We are looking for a crystal among 11 crystals that contain tellurium with an elastic constant C11 of 63.9 GPa, give or take 1.0 GPa. Each candidate is calculated in turn with PET-OMat-S in UPET 0.3.1. Here is the volume per atom of each candidate, taken from earlier calculations.

\begin{tabular}{lrr}
\hline
candidate & structure & volume per atom (Å³) \\
\hline
HgPbTe2 & R-3m & 32.18 \\
Mg2HgTe3 & I-4m2 & 35.27 \\
Zn2HgTe2S & P3m1 & 28.63 \\
In2Te5 & I4/m & 36.89 \\
MgMnTe2 & P3m1 & 33.39 \\
MgHgTeSe & P3m1 & 31.91 \\
TiSn3Te4S4 & R3m & 28.90 \\
CdSiTeC & R3m & 22.81 \\
TiNiBi2Te6 & R3 & 30.59 \\
MgZn2Hg3Te6 & P3m1 & 34.07 \\
Mg2Zn5CdTe8 & R3m & 31.61 \\
\hline
\end{tabular}

In earlier results for crystals that contain tellurium, the crystals with a lower elastic constant C11 were mostly the ones with a larger volume per atom, so we use the volume per atom to guide the search.

We start with MgMnTe2, which gives 53.8 GPa.

To bring the value up, we choose a crystal with a smaller volume per atom, namely Mg2Zn5CdTe8 (31.61 Å³). The result is 63.7 GPa.

This crystal meets the target of 63.9 GPa within the tolerance, and the search ends.